Which of 8 films that contain magnesium has a surface energy of 1.089 J/m², within 0.030 J/m²? The surface energy was calculated for one candidate at a time with r2SCAN in GPAW.

The following table lists the mean nearest-neighbour distance of each candidate, taken from earlier calculations.

| candidate | crystal structure | film | mean nearest-neighbour distance (Å) |
|---|---|---|---|
| LiMgAs(110) | half-Heusler | 6.6 Å | 2.61 |
| MgSe(001) | rock salt | 8.2 Å | 2.68 |
| MgTe(10-10) | wurtzite | 11.9 Å | 2.74 |
| MgS(10-10) | wurtzite | 7.0 Å | 2.36 |
| Mg2Si(111) | antifluorite | 14.6 Å | 2.72 |
| MgC2(001) | I4/mmm | 8.4 Å | 1.57 |
| MgO(001) | rock salt | 10.5 Å | 2.10 |
| Mg2Ge(111) | antifluorite | 11.0 Å | 2.72 |

Among films that contain magnesium, a larger mean nearest-neighbour distance has in earlier results mostly gone together with a lower surface energy, and the search makes use of this.

The value obtained for MgS(10-10), the starting candidate, is 0.613 J/m². The value lies below the target. MgC2(001), whose mean nearest-neighbour distance is smaller at 1.57 Å, is therefore calculated next and gives 1.071 J/m². The result falls within the tolerance, so this crystal is the one that was looked for, and the search ends after two runs.